## Finding the biaxial strain in the (100) plane that gives HfSnO4 (Pmma) a chosen band gap

The question: at which biaxial strain in the (100) plane does the band gap of HfSnO4 (Pmma) reach 5.68 eV, within 0.02 eV? Calculations with PBEsol0 in the unnamed plane-wave code answer it. Structure relaxation was done separately, with r2SCAN. Only the settings -4.5, -3, -1.5 and 0 % are open to us.

At 0 %, the first run yields 5.37 eV. The first run used an extreme setting. Its value is too low. Only settings on one side remain. The next run uses -1.5 %. It gives 5.51 eV. The last two runs define a straight line. That line hits the target at roughly -3.3 %. The run at -3 %, the nearest setting, gives 5.62 eV. A linear estimate from the last two runs points to about -3.8 %. The closest setting we can use is -4.5 %. The result there is 5.69 eV. The result is close enough to 5.68 eV. The search is complete after four runs.